Tuning the change in volume per atom of RuMoN2 (R-3m) by pressure

This exercise finds the pressure giving RuMoN2 (R-3m) a change in volume per atom of −1.0 %, within 0.1 %. All runs are LDA calculations in SIESTA 5.4.2. The calculations can be set up for the following settings and no others: 2, 4, 6 and 8 GPa.

Starting at 6 GPa gives −1.5 %. Since the value is too low and the direction is unknown, we try 2 GPa. This gives −0.5 %. A straight line through the last two runs reaches the target at about 4.0 GPa. The nearest available setting is 4 GPa, which gives −1.0 %. This meets the target of −1.0 % within the tolerance, and the search stops.